## Solution: the share of Ca replaced by Sr needed for a given density of Ca2ZnN2 (I4/mmm)

At which share of Ca replaced by Sr does the density of Ca2ZnN2 (I4/mmm) reach 4.599 g/cm³, within 0.050 g/cm³? Calculations with MACE-MPA-0 in MACE 0.3.16 answer this. Keep in mind that the crystal can be computed at 0, 25, 50, 75 and 100 % only.

The search begins with a run at 25 %, which gives 3.830 g/cm³. Since the result is too low and one point alone does not give a direction, a second run follows at 75 %. The result is 4.350 g/cm³.

A linear estimate based on the last two runs gives about 99 %. Running at the nearest setting, 100 %, yields 4.597 g/cm³. This meets the target of 4.599 g/cm³ within the tolerance, and the search ends.